Which of 11 crystals of three elements has a minimum direct gap of 1.55 eV, within 0.10 eV? The minimum direct gap is calculated with HSE06@PBE in GPAW 26.7.0 for one candidate at a time. Before these calculations, the structures were relaxed with PBEsol. The mean atomic mass of each candidate is already known and is listed below.

```
candidate          mean atomic mass (u)
ZrHf3Se8 (P-42m)                    105
K3AuO (Pm-3m)                        66
BeHgS2 (R3m)                         68
HfSn3O6 (P4/mmm)                     63
CsKCl2 (R-3m)                        61
Cd8Se7S (Pm)                         93
NaSrSb (P-62m)                       77
Rb2PtF6 (Fm-3m)                      53
ZrHf3Se8 (P-4m2)                    105
CsLuS2 (P6_3/mmc)                    93
GaInN2 (R-3m)                        53
```

Since earlier results for crystals of three elements mostly pair a higher mean atomic mass with a smaller minimum direct gap, the candidates are chosen accordingly. The search starts with Rb2PtF6, which gives 4.89 eV. Since the value is too high, Cd8Se7S is chosen next for its higher mean atomic mass of 93 u. It yields 1.51 eV. It is thus the crystal that was looked for.